Goal: the biaxial strain in the (010) plane at which the density of Ti4CN3 (Pmmm) reaches 5.24 g/cm³, within 0.01 g/cm³. Calculations with PET-MAD-S 1.6 in UPET answer this. Only the settings -3, -2, -1 and 0 % are available for runs.

We start at −2 % and obtain 5.42 g/cm³. The value so far is too high. Since stretching a crystal usually lowers its density, the next run used −1 %, which gave 5.33 g/cm³. A straight line through the last two results meets the target at about 0.0 %, so we run at the nearest available setting, 0 %, and get 5.24 g/cm³. That lies within tolerance of the target of 5.24 g/cm³. The search ends after three runs.